Search over strain along [100] under uniaxial stress for a target density of BaSrIrO4 (I4mm)

Using VASP with PBE, we change the strain along [100] under uniaxial stress for BaSrIrO4 (I4mm) until its density lies within 0.004 g/cm³ of 7.608 g/cm³. Runs can be done only at -4.5, -3, -1.5 and 0 %.

The first run, at -4.5 %, gives 7.663 g/cm³.

The current result is too high. Because stretching a crystal usually lowers its density, the step goes to -3 %. It gives 7.610 g/cm³.

That meets the target 7.608 g/cm³ within the tolerance. Search complete after two runs.